### A target transverse speed of sound among crystals of space group Pmmn

We look for a crystal among 9 crystals of space group Pmmn whose transverse speed of sound is 3.3 km/s, to within 0.1 km/s. Each candidate is calculated in turn, using r2SCAN in the unnamed plane-wave code.

The mean nearest-neighbour distance of each candidate is known from earlier calculations. The values are listed below.

```json
[
  {"candidate": "Nb2O5", "mean nearest-neighbour distance (Å)": 1.855},
  {"candidate": "MgCo2O4", "mean nearest-neighbour distance (Å)": 1.909},
  {"candidate": "HfVN2", "mean nearest-neighbour distance (Å)": 2.137},
  {"candidate": "NiSi", "mean nearest-neighbour distance (Å)": 2.332},
  {"candidate": "CuIr", "mean nearest-neighbour distance (Å)": 2.583},
  {"candidate": "Gd4BiSbO4", "mean nearest-neighbour distance (Å)": 2.514},
  {"candidate": "InBi", "mean nearest-neighbour distance (Å)": 3.131},
  {"candidate": "V2O5", "mean nearest-neighbour distance (Å)": 1.687},
  {"candidate": "Ta2O5", "mean nearest-neighbour distance (Å)": 1.901}
]
```

For crystals of space group Pmmn, earlier results link the mean nearest-neighbour distance and the transverse speed of sound. Where the mean nearest-neighbour distance is larger, the transverse speed of sound is mostly lower. This guides the selection.

1. Candidate one is Gd4BiSbO4. Its calculated transverse speed of sound is 2.1 km/s.
2. The result falls short of the target. So we choose Nb2O5, whose mean nearest-neighbour distance is smaller at 1.855 Å. Its result is 3.5 km/s.
3. A straight line through the last two results puts the target at a mean nearest-neighbour distance of about 1.949 Å. Of the crystals left, MgCo2O4 comes nearest with 1.909 Å, and it gives 3.3 km/s.

The tolerance is met by this crystal. The search took three runs in total.